For KLiTe (P4/nmm), I searched for the biaxial strain in the (001) plane that brings the strain normal to the plane to 0.79 % ± 0.20 %. All runs used PBEsol in SIESTA. In this setup, runs are possible only at -2, -1, +1 and +2 %.

I began with a run at +2 %, which gave -1.74 %.

The value so far is too low. Since a crystal that is stretched in a plane usually gets thinner across it, I moved to +1 %, which gave -0.92 %.

The linear estimate from the two latest runs is -1.1 %. Taking the nearest setting, -1 %, I obtained 0.92 %.

The result lies within the tolerance of the target, so no further runs are needed.